The search covers 13 crystals that contain gallium and seeks a density of 10.58 g/cm³, within 0.30 g/cm³. Each step is one MACE-MPA-0 calculation in MACE 0.3.16.

The table lists the known mean atomic mass of each candidate.

| candidate | structure | mean atomic mass (u) |
|---|---|---|
| Hf4AlGa3 | Pmmm | 119 |
| Sc2AlGaS5O | Cm | 36 |
| Ta12Ga3Ge | Fm-3 | 153 |
| ZnGa2Se4 | I-4 | 74 |
| ZnGaFe6 | P2/m | 59 |
| Al5Ga5As2C6 | P3m1 | 39 |
| Ga2AsP | Pmn2_1 | 61 |
| ScTaGa2 | Pmmm | 91 |
| InGaZnO4 | Imma | 45 |
| AgGaS2 | R3m | 60 |
| AlGa2AsP2 | I-4m2 | 51 |
| AlGa2InSb4 | R3m | 96 |
| GaInBi2Se6 | P-6m2 | 108 |

The choice uses a trend from earlier results for crystals that contain gallium: where the mean atomic mass is higher, the density is mostly higher.

For Ga2AsP, the first candidate, the density is 4.59 g/cm³. Since the value is too low, the next candidate has a higher mean atomic mass: Hf4AlGa3, with 119 u. Result: 10.72 g/cm³. With this result the target 10.58 g/cm³ is met, and this crystal is the answer.